A computational search of films that contain gallium for a specified surface energy

The surface energy is to be calculated, candidate by candidate, for 8 films that contain gallium until one matches 0.10 J/m² within 0.01 J/m². All runs use SevenNet-l3i5 in SevenNet 0.13.0. For each candidate, the mean nearest-neighbour distance is known from earlier calculations and is listed below.

| candidate | crystal structure | film | mean nearest-neighbour distance (Å) |
|---|---|---|---|
| LiGaTe2(11-20) | R3m | 19.8 Å | 2.614 |
| Al4GaAs5(11-20) | R3m | 4.1 Å | 2.436 |
| AlGa2In2P5(11-20) | R3m | 7.9 Å | 2.392 |
| Al2GaInN4(100) | I-4 | 9.2 Å | 1.883 |
| GaIn4As5(11-20) | R3m | 8.5 Å | 2.609 |
| AlGaSbP(11-20) | R3m | 4.2 Å | 2.400 |
| GaInSbAs(11-20) | P3m1 | 4.4 Å | 2.540 |
| AlGa4AsP4(11-20) | R3m | 3.9 Å | 2.326 |

Prior data on films that contain gallium link a larger mean nearest-neighbour distance with a lower surface energy in most cases. This relation directs the search. First, GaInSbAs(11-20) is calculated, yielding 0.36 J/m². The value is too high. Next comes LiGaTe2(11-20), with a larger mean nearest-neighbour distance of 2.614 Å, giving 0.10 J/m². With the target of 0.10 J/m² met, this crystal is the one sought, found after two runs.